The question was which of 12 crystals that contain nitrogen reaches a band gap of 0.73 eV within 0.07 eV, and we answered it by calculating one candidate at a time with vdW-DF-cx in SIESTA.

The mean nearest-neighbour distance of every candidate is available from earlier calculations and is collected here.

```
candidate   structure  mean nearest-neighbour distance (Å)
CaHfN2         P4/nmm                               2.1116
Zr2HfTa2N5       R-3m                               2.2270
Sc5InN6          C2/m                               2.2259
AlAuBrN           R3m                               2.1466
Sc4AlInN6          Cm                               2.1907
ZnGeN2         Pna2_1                               1.9181
YSc6InN8         Cmmm                               2.2462
ZrHfTi2N2          Pm                               2.1340
ZnSiN2           P3m1                               1.7903
Li4SiPCN3        Amm2                               1.7540
MgSnN2          I-42d                               2.1069
WN            WC type                               2.1940
```

The choice is guided by earlier results for crystals that contain nitrogen, in which a larger mean nearest-neighbour distance mostly came with a smaller band gap.

The search began with ZnGeN2, with a result of 1.79 eV. This is too high, so we turned to a crystal with a larger mean nearest-neighbour distance: Sc4AlInN6, whose mean nearest-neighbour distance is 2.1907 Å, gives 0.75 eV. The result falls within the tolerance, so this is the crystal the search was looking for.